Searching films with (010) faces that contain tin for a given surface energy

The aim is to find, among 10 films with (010) faces that contain tin, a crystal whose surface energy is 0.893 J/m², to within 0.050 J/m². Candidates are calculated one after the other using PBE in the unnamed plane-wave code. The mean nearest-neighbour distance of each candidate comes from earlier calculations and is collected in the following table.

```
candidate        crystal structure    film  mean nearest-neighbour distance (Å)
SnPb4Te2S3(010)               I4mm   9.3 Å                                2.885
Ge2Sn2C(010)                    Cm   7.9 Å                                2.301
CuSn4(010)                    Ccce   6.0 Å                                2.761
PtSi2SnC2(010)                Imm2   8.1 Å                                1.982
SiGe2Sn3C6(010)                 Cm  10.2 Å                                1.975
GeSnO4(010)                   Cmmm  10.0 Å                                1.956
Ge2SnTe2S(010)                  Cm   8.4 Å                                2.662
Na2CoSnO4(010)                C2/m   4.7 Å                                2.055
CuAuSn2(010)                  Imm2  16.0 Å                                2.672
NbSn2(010)                    Fddd   9.9 Å                                2.824
```

The choice here is guided by earlier results for films with (010) faces that contain tin, where a larger mean nearest-neighbour distance has mostly come with a lower surface energy.

The first candidate is CuSn4(010), and its surface energy comes out as 0.302 J/m².

To bring the value up, a crystal with a smaller mean nearest-neighbour distance is needed. Ge2Sn2C(010), with a mean nearest-neighbour distance of 2.301 Å, gives 0.413 J/m².

Too low. Moving to a smaller mean nearest-neighbour distance, the next choice is GeSnO4(010) (1.956 Å), which yields 0.989 J/m².

From a straight line through the last two points, the target corresponds to a mean nearest-neighbour distance of roughly 2.014 Å. Among the remaining crystals, PtSi2SnC2(010) with 1.982 Å comes closest. It gives 1.437 J/m².

This does not follow the rule of thumb: PtSi2SnC2(010) moves away from the target. Other factors besides the mean nearest-neighbour distance play a part, so more candidates are tried. To bring the value down, a crystal with a larger mean nearest-neighbour distance is needed. Na2CoSnO4(010), with a mean nearest-neighbour distance of 2.055 Å, gives 0.930 J/m².

That is close enough to 0.893 J/m², which makes this the crystal the search was after.